**Tuning the volume per atom of Sr2Zr2P3Cl3 (Amm2) by pressure**

For Sr2Zr2P3Cl3 (Amm2), we look for the pressure that gives a volume per atom of 24.601 Å³ within 0.070 Å³, using PBE calculations in VASP. Runs are possible only at 0, 0.5, 1 and 2 GPa, and the search therefore stays within this set.

We start at 0 GPa and obtain 25.088 Å³. So far the value is too high. We know that pressure lowers the volume per atom. The next run therefore uses 1 GPa and returns 24.211 Å³. From a linear estimate through the last two points, the target lies at about 0.56 GPa. At the nearest setting, 0.5 GPa, we find 24.602 Å³. That meets the tolerance, so no further run is needed.

We collect every run from the steps above in the following table, in the order of execution.

```
pressure (GPa)  volume per atom (Å³)
0                             25.088
1                             24.211
0.5                           24.602
```